**A crystal with a set volume per atom among crystals of four elements**

14 crystals of four elements are candidates. Target volume per atom: 14.62 Å³, within 0.80 Å³. Each is calculated in turn with SCAN in VASP.

Mean atomic mass, already known, for each candidate:

| candidate | mean atomic mass (u) |
|---|---|
| Zr3Al2W3C4 (P3m1) | 77 |
| Ca2SnPBr3 (P4/mmm) | 67 |
| BaNbAsO6 (P312) | 45 |
| AlGa2In3Sb6 (P31m) | 103 |
| Ti2SnPbO6 (P4/mmm) | 52 |
| CsSnI2Br (P4/mmm) | 117 |
| BaSrTi2O6 (Pmm2) | 42 |
| Si2Ge3Sn2C (Pmm2) | 65 |
| InAgPCl (P-6m2) | 72 |
| AlGaIn2As4 (P-4m2) | 78 |
| CoNiIrSi6 (I4mm) | 53 |
| Ba2TiSnO6 (Fm-3m) | 54 |
| GaBPN (P3m1) | 31 |
| LaLuY2O6 (Pm) | 59 |

For crystals of four elements, earlier results link a higher mean atomic mass mostly to a larger volume per atom, which guides the next choice.

Beginning with CsSnI2Br, the result is 45.13 Å³.

To bring the result down, BaNbAsO6 was tried, having a lower mean atomic mass of 45 u. It gives 14.81 Å³.

It is within tolerance, so this is the crystal sought.